## AlAgS2 (P3m1): finding the share of S replaced by Se that gives a chosen lattice parameter c

At what share of S replaced by Se does the lattice parameter c of AlAgS2 (P3m1) reach 6.8484 Å, within 0.0030 Å? Calculations with r2SCAN+rVV10 in the unnamed plane-wave code answer this question. The settings open to calculation are 0, 5.56, 12.5 and 25 %.

We begin at 12.5 %. The result is 6.8703 Å. The first result is too high. A second run at 5.56 % is needed to see the trend, and it gives 6.8502 Å. With this result the target is met within the tolerance. In total the search took two runs.